The target was a maximum zone-centre phonon frequency without LO shift of 146.7 cm⁻¹, within 5.0 cm⁻¹, and the candidates were 11 crystals of the CsCl type. I calculated them one at a time with PET-MAD-S 1.6 in UPET. The table below lists the volume per atom of each candidate, taken from earlier calculations.

| candidate | volume per atom (Å³) |
|---|---|
| CaY | 36.457 |
| YAg | 23.974 |
| NbRu | 15.890 |
| YAu | 23.307 |
| CsCl | 35.455 |
| YMg | 27.758 |
| SrMg | 37.451 |
| GaRu | 13.476 |
| CsBr | 40.434 |
| TiV | 15.183 |
| MgTl | 23.962 |

In earlier results for crystals of the CsCl type, the maximum zone-centre phonon frequency without LO shift was mostly lower when the volume per atom was larger, which I used to pick the next candidate.

I started with GaRu, which gave 210.7 cm⁻¹.

Since the value was too high, I went for MgTl, with a larger volume per atom of 23.962 Å³. It came out at 147.2 cm⁻¹.

The result was within the tolerance, so the search among the crystals ended here after two runs.